Among 8 crystals that contain oxygen, we seek one with a density of 5.8 g/cm³ within 0.2 g/cm³. The calculations use MACE-MPA-0 as implemented in MACE, one candidate at a time.

The following table gives the known mean atomic mass for all candidates.

| candidate | structure | mean atomic mass (u) |
|---|---|---|
| Si3SnO8 | P3m1 | 28 |
| ErBi2ClO4 | P4/mmm | 86 |
| MgCoO2 | Ama2 | 29 |
| IrRu3O8 | Cmmm | 52 |
| Hf2ZnCdO6 | R3 | 63 |
| TiRuBi2O6 | R-3m | 66 |
| La2Ti2SO5 | P4/mmm | 49 |
| Sr2ZrGeO6 | Amm2 | 44 |

In earlier results for crystals that contain oxygen, a higher mean atomic mass usually accompanies a higher density. Candidates are chosen with this in mind.

The search begins with IrRu3O8. Its density is 7.8 g/cm³. Since the value is above the target, we try MgCoO2, with a lower mean atomic mass of 29 u. This gives 3.8 g/cm³. A straight line through the last two results puts the target at a mean atomic mass of about 40 u. Among the remaining candidates, Sr2ZrGeO6 comes nearest, at 44 u. It gives 5.3 g/cm³. We draw a straight line through the last two results. It places the target near a mean atomic mass of 49 u. The nearest remaining candidate, La2Ti2SO5 at 49 u, gives 5.8 g/cm³. The target, 5.8 g/cm³, is thus met by this crystal. In total the search took four runs.